Using VASP 6.6.1 with SCAN, runs for HfSn3O8 (P-4m2) at different values of pressure are made until the minimum direct gap comes within 0.030 eV of 1.885 eV. Before these calculations, all crystal structures had been relaxed with PBE. We can run at 0, 4, 8 and 16 GPa, with nothing in between.

A first run is made at 0 GPa and gives 1.703 eV. Undershoot on run one, taken at the limit of the settings. Moving inward to 8 GPa, the value is 2.038 eV. Drawing a straight line through the two latest results puts the target at about 4.3 GPa, so 4 GPa is used as the nearest available setting. Result: 1.877 eV. That is within tolerance, so the search stops here.